# Adjustment of the share of Te replaced by S to reach a chosen reflectance at 589 nm for SiSbTe3 (R-3)

Target: a reflectance at 589 nm of 53.43 % for SiSbTe3 (R-3), within 0.60 %. The setting varied is share of Te replaced by S, and each run is carried out with rev-vdW-DF2 in VASP 6.6.1. Only the settings 0, 33.3, 50, 83.3 and 100 % are available for runs in this workflow.

The search begins with a run at 83.3 %. The result is 44.40 %. The value is below the target. With only one point, the direction is not yet known, so the next run is at 50 %, giving 48.58 %. A linear estimate from the last two results puts the target at roughly 11 %, so the next run is at 0 %. It gives 53.71 %. This meets the target of 53.43 % within the tolerance, which concludes the search.

Each run discussed in this section appears in the table below, listed in the order in which it was made.

| share replaced (%) | reflectance at 589 nm (%) |
|---|---|
| 83.3 | 44.40 |
| 50 | 48.58 |
| 0 | 53.71 |